We search for the biaxial strain in the (001) plane that brings the volume per atom of Sr2TiRuO6 (P4/mmm) to 11.571 Å³ within 0.020 Å³, using PBEsol in VASP. The setup permits calculations at -2.25, -1.5, -0.75 and 0 % and at no other settings.

The search begins at 0 %, which gives 11.827 Å³. The current result is too high, and stretching a crystal usually gives it more volume. The search therefore tries -0.75 % next and obtains 11.704 Å³. A straight line through the last two runs reaches the target at about -1.56 %. The nearest available setting is -1.5 %, which gives 11.581 Å³. This is close enough to 11.571 Å³ to meet the tolerance, so no further runs follow.